# Finding the biaxial strain in the (0001) plane that gives TaCo3CuW (R3m) a chosen volume per atom

Our question concerns TaCo3CuW (R3m): which biaxial strain in the (0001) plane yields a volume per atom of 12.530 Å³ within 0.009 Å³? We proceed by running MACE-MPA-0 calculations in MACE. Calculations are available only at -0.5, 0, +0.5 and +1 %, so the answer has to be one of these settings.

At 0 %, the starting point, the result is 12.585 Å³. The value so far is too high. Since stretching a crystal usually gives it more volume, the next setting to try is −0.5 %, which gives 12.525 Å³.

Since this is within the tolerance of the target value, the search is complete after two runs. For the record, interpolating between the runs gives about −0.458 % as the setting for exactly 12.530 Å³.